Which of 12 copper interstitials has a defect formation energy of 3.5 eV, within 0.1 eV? Candidates were calculated one after another with SevenNet-0+D3(BJ) in SevenNet.

Values of the maximum shift of a host atom from earlier calculations are available for all candidates and are collected in the table below.

| candidate | crystal structure | defect | max. shift of a host atom (Å) |
|---|---|---|---|
| HfSnSe4 | P-3m1 | Cu interstitial, cell of 25 atoms | 0.234 |
| Ga2TeSe | P-3m1 | Cu interstitial, cell of 33 atoms | 0.161 |
| HfS2 | CdI2 type | Cu interstitial, +1.5% biaxial strain in the (0001) plane, cell of 28 atoms | 0.072 |
| YNbO4 | P2_1 | Cu interstitial, cell of 25 atoms | 0.339 |
| Hf3SnO8 | P-43m | Cu interstitial, cell of 25 atoms | 0.430 |
| SnSe2 | CdI2 type | Cu interstitial, cell of 28 atoms | 0.291 |
| BaS | rock salt | Cu interstitial, cell of 33 atoms | 0.279 |
| AlInP2 | P-4m2 | Cu interstitial, cell of 33 atoms | 0.082 |
| Ba2Ta2O7 | Imma | Cu interstitial, cell of 45 atoms | 0.326 |
| InAs | zinc blende | Cu interstitial, cell of 33 atoms | 0.055 |
| InTe | P-6m2 | Cu interstitial, cell of 33 atoms | 0.286 |
| Li2ZrF6 | P-31m | Cu interstitial, cell of 28 atoms | 0.300 |

Among copper interstitials, a larger maximum shift of a host atom has mostly gone with a higher defect formation energy in earlier results. The search was guided by this relation.

1. With the Cu interstitial in BaS as the first candidate, the defect formation energy is 1.4 eV.
2. Being too low, the value calls for a larger maximum shift of a host atom. For the Cu interstitial in Hf3SnO8, with 0.430 Å, the result is 5.6 eV.
3. Following the linear estimate of about 0.355 Å for the maximum shift of a host atom, the next candidate was the Cu interstitial in YNbO4 (0.339 Å), which yields 2.8 eV.

With the results in hand and the search rule applied, the wanted crystal is expected to have a maximum shift of a host atom between 0.339 Å and 0.430 Å. Among the candidates not yet tried, none lies in that range, and the search therefore ends here. The closest value was found for the Cu interstitial in YNbO4, namely 2.8 eV.